Goal: find which of 8 sheets that contain tellurium has an interlayer binding energy of 0.575 J/m², within 0.007 J/m². We calculate the interlayer binding energy one candidate at a time with rVV10 in the unnamed code. From earlier calculations we already know the layer spacing for every candidate. Here they are:

```
candidate                         form  layer spacing (Å)
GeBi2Te3Se        parallel, Se over Bi             14.420
BiSbTeSe2      turned 180°, Se over Se             10.889
SnSb2Te4          parallel, Te over Te             15.123
As2Te2S           parallel, Te over Te             10.415
SnBiSbTe4      turned 180°, Te over Bi             14.294
WTeSe       parallel, Se over a hollow              6.902
GePbTeSe2         parallel, Se over Te              9.990
GaGeSbTe4         parallel, Te over Te             14.759
```

For sheets that contain tellurium, past results show layer spacing and interlayer binding energy mostly moving in opposite directions: a larger layer spacing, a lower interlayer binding energy. That steers the search. We started with GeBi2Te3Se. Its interlayer binding energy comes out at 0.354 J/m². That falls short. Trying a smaller layer spacing with GePbTeSe2 (9.990 Å) gives 0.576 J/m². That matches 0.575 J/m² within the tolerance, so this is our crystal.